We want the strain along the line at right angles to a shortest lattice vector under uniaxial stress at which InSe (single layer) has a band gap of 1.44 eV, to within 0.01 eV. To find it we run PBE in VASP at several settings. Only -1.6, -0.8, 0, +0.8 and +1.6 % are available as settings for a run.

At -1.6 % the result is 1.48 eV. The first run sat at one end of the available range and came out too high, so only settings on one side remain. The next run uses 0 % and gives 1.39 eV. The linear estimate from the two latest results is about -0.89 %. At -0.8 %, the nearest available setting, the result is 1.44 eV. This is close enough to the target of 1.44 eV, and the search stops after three runs.